Among 9 crystals of space group Cm that contain oxygen, one with a band gap of 4.6 eV (tolerance 0.2 eV) is sought. Each candidate is calculated in turn with RPBE in SIESTA. The table lists the volume per atom of every candidate, as known from earlier calculations.

```
candidate,volume per atom (Å³)
MgZnCdO3,14.28
MgZn3Cd2O6,14.26
Mg2CdO3,14.31
Zn2CdO3,14.25
Hf2WMoO10,14.26
Hf2TiSnO8,14.04
Y2HfSiO7,15.15
Ta3VN4O4,13.45
Mg3ZnCd2O6,14.29
```

In earlier results for crystals of space group Cm that contain oxygen, volumes per atom and band gaps mostly rise together, a larger volume per atom going with a larger band gap. This guides the choice.

Start with MgZn3Cd2O6: 0.8 eV.

Below the target, so a larger volume per atom is needed: Mg2CdO3, at 14.31 Å³, gives 1.5 eV.

Too low. Next is Y2HfSiO7, whose volume per atom is larger (15.15 Å³). Result: 4.9 eV.

No remaining candidate lies in the required volume per atom window of 14.31 Å³ to 15.15 Å³, which follows from the results and the rule that guided the search. The search therefore stops here, after three runs. Closest was Y2HfSiO7, at 4.9 eV.